Here we look for a crystal with an effective electron mass of 0.71 mₑ, within 0.01 mₑ, among 10 crystals of space group P4mm. One candidate at a time is calculated with PBEsol using the unnamed plane-wave code.

From earlier calculations we already know the minimum direct gap of each candidate. The table lists them.

| candidate | minimum direct gap (eV) |
|---|---|
| MgZrO3 | 2.58 |
| LaAg2BiSe2O2 | 0.52 |
| BaSrCu2S2F2 | 1.63 |
| SrTiO3 | 2.27 |
| MgHfO3 | 2.33 |
| CaTi2PbO6 | 2.80 |
| Ba2ZrTiO6 | 2.46 |
| Th2PIO2 | 0.36 |
| ZrSn2Pb3O9 | 2.56 |
| Pb4TeSe2S | 0.45 |

Here a trend helps: among crystals of space group P4mm, a larger minimum direct gap mostly goes with a larger effective electron mass, according to earlier results. This guides which candidate to try next.

As a first try, Th2PIO2 gives 0.31 mₑ. Because the result is too low, we choose CaTi2PbO6, whose minimum direct gap of 2.80 eV is larger. Its result is 0.71 mₑ. That does it: CaTi2PbO6 gives 0.71 mₑ, within range of 0.71 mₑ, after two runs.